The aim was to find which of 9 crystals that contain tin had a band gap of 3.711 eV, within 0.100 eV. The band gap was calculated for one candidate at a time with HSE06@PBE in GPAW. Before these calculations, the structures had been relaxed with PBEsol. The candidates, with their mean atomic mass as already known:

```
candidate           mean atomic mass (u)
Hf3Sn3N8 (R-3m)                    71.69
GeSnO4 (P-42_1m)                   42.56
SiGeSnN4 (Cc)                      39.35
ZrHfPd2Sn2 (P-4m2)                120.00
Ba2GeSnF12 (C2/m)                  43.37
Ga4SiSnO10 (Amm2)                  36.60
Zn4Si2GeSnN8 (P1)                  38.82
Si3Ge6Sn (Cm)                      63.87
KSnP (P6_3mc)                      62.93
```

Earlier results for crystals that contain tin showed that those with a higher mean atomic mass mostly had a smaller band gap. This guided the choice of candidates. For SiGeSnN4, the first candidate, the band gap came out as 2.943 eV. The result was too low. Next came Ga4SiSnO10, with a lower mean atomic mass of 36.60 u, which gave 4.003 eV. The value was above the target. A higher mean atomic mass was needed, and Zn4Si2GeSnN8, at 38.82 u, gave 3.296 eV. The search ended without a match. From the results so far and the rule that guided the search, the wanted crystal was expected to have a mean atomic mass between 36.60 u and 38.82 u, but none of the untried candidates fell in that range. The closest result was that of Ga4SiSnO10, at 4.003 eV.